**Identifying, among crystals that contain arsenic, a crystal with the required formation energy**

To identify, among 13 crystals that contain arsenic, a crystal with a formation energy of -0.29 eV/atom to within 0.01 eV/atom, MACE-MPA-0+D3(BJ) calculations in MACE 0.3.16 are carried out for one candidate after another. The table below gives the mean atomic mass of each candidate, which is known in advance.

```
candidate      structure  mean atomic mass (u)
Al2Ga3As4P           R3m                  59.4
Al2AsP              P3m1                  40.0
In6SbAs5            P3m1                  98.8
AgBiAsI              R3m                 129.7
GaIn3As4           P-43m                  89.2
GaIn3Bi2As2        P-4m2                 122.7
Al2Ga2SbAs3         Cmm2                  67.5
In2Tl2CdAs4Se        R3m                 112.9
In3AsP2            I-4m2                  80.2
GaAlAs2             P3m1                  61.6
Al5Sb2As3            R3m                  60.3
Al4Ga2SbAs3P2         P1                  54.7
AlInAs2              R3m                  72.9
```

Earlier results for crystals that contain arsenic show that those with a higher mean atomic mass mostly have a higher formation energy, and this guides the choice of candidate.

We begin with Al2Ga3As4P, which gives -0.38 eV/atom. The next candidate, In3AsP2, has a higher mean atomic mass, namely 80.2 u, since the last result was too low. Its value is -0.18 eV/atom. Of the candidates not yet calculated, Al2Ga2SbAs3, with a mean atomic mass of 67.5 u, lies nearest to the linear estimate of 68.8 u. It gives -0.28 eV/atom. This is the crystal that was sought, and the search ends after three runs.